For Al4Ni (C2/m), I searched for the pressure that gives a lattice parameter b of 2.738 Å, within 0.005 Å. The runs used PBE in SIESTA. Any run would have to use one of 0, 5, 10 and 15 GPa.

At 0 GPa, the first result is 2.805 Å. The current value is too high. The relevant fact here is that pressure usually shortens the lattice parameters. Following it, the next setting is 5 GPa. That run gives 2.768 Å. From the last two runs, a linear estimate gives about 9.1 GPa. The closest available choice is 10 GPa. The result there is 2.737 Å. This one is within the tolerance. The search is finished.